# A target shear modulus among crystals of two elements

The search covers 11 crystals of two elements and seeks a shear modulus of 9.85 GPa, within 1.00 GPa. The shear modulus of each candidate is calculated separately with PET-OMAD-S in UPET.

For each candidate, the mean nearest-neighbour distance is known from earlier calculations and is given below.

| candidate | mean nearest-neighbour distance (Å) |
|---|---|
| ZrAl (P4/mmm) | 2.976 |
| Ge7Sn (Pmn2_1) | 2.481 |
| BP (zinc blende) | 1.957 |
| Nb3W (R-3m) | 2.795 |
| AuPd (P4/mmm) | 2.789 |
| Al7In (P4/mmm) | 2.849 |
| Al2Cu (antifluorite) | 2.480 |
| GaPd (P2_13) | 2.540 |
| AlSb (rock salt) | 2.845 |
| MgTl (CsCl type) | 3.127 |
| Li3Sb (Fm-3m) | 2.808 |

For crystals of two elements, earlier results indicate that the mean nearest-neighbour distance and the shear modulus mostly move in opposite directions: a larger mean nearest-neighbour distance tends to accompany a smaller value of shear modulus. The choice of candidates follows this.

The search starts with AlSb, whose shear modulus comes out as 19.33 GPa. The result lies above the target. The search therefore moves to Al7In, whose mean nearest-neighbour distance is larger at 2.849 Å, and obtains 23.73 GPa. The value for Al7In departs from the expected trend and moves away from the target. This shows that the mean nearest-neighbour distance is not the sole influence. The search continues. Because the result is too high, ZrAl is calculated next. Its mean nearest-neighbour distance of 2.976 Å is larger, and it yields 53.00 GPa. With ZrAl, the result moved away from the target. The mean nearest-neighbour distance is therefore not all that counts, and further candidates are needed. Because the result is too high, MgTl is calculated next. Its mean nearest-neighbour distance of 3.127 Å is larger, and it yields 10.45 GPa. This is the crystal that was looked for, and the search ends.